# Searching crystals that contain tantalum for a target formation energy

We search 13 crystals that contain tantalum for one with a formation energy of -0.47 eV/atom, within 0.10 eV/atom, computing candidates one by one with PW91 in SIESTA.

Below, each candidate is listed with its mean nearest-neighbour distance from earlier calculations.

\begin{tabular}{lr}
\hline
candidate & mean nearest-neighbour distance (Å) \\
\hline
Cs4TaBiH12 (P-3m1) & 2.25 \\
TaInSe2 (P-6m2) & 2.74 \\
Ta2Cu (P4/mmm) & 2.60 \\
Ba2TiTaO6 (P4/mmm) & 2.19 \\
LaMg2TaO6 (R-3) & 2.06 \\
TaVC2 (P4/mmm) & 2.17 \\
TaWSiGe (Pmm2) & 2.59 \\
TaNbN2 (P-6) & 2.09 \\
TiTaSi4 (F222) & 2.56 \\
TaVO5 (Pmc2\_1) & 1.78 \\
Ta3WO8 (Pmmm) & 2.02 \\
Y2TaNbO8 (C2) & 1.97 \\
LiTaO3 (Cmcm) & 1.92 \\
\hline
\end{tabular}

Earlier results for crystals that contain tantalum show that those with a larger mean nearest-neighbour distance mostly have a higher formation energy. This guides the choice of candidates.

For Ta3WO8, the first candidate, the result is -2.59 eV/atom. Too low. Moving to a larger mean nearest-neighbour distance, we try TiTaSi4 (2.56 Å) and get -0.50 eV/atom. With this result, the crystal that was looked for is found after two runs.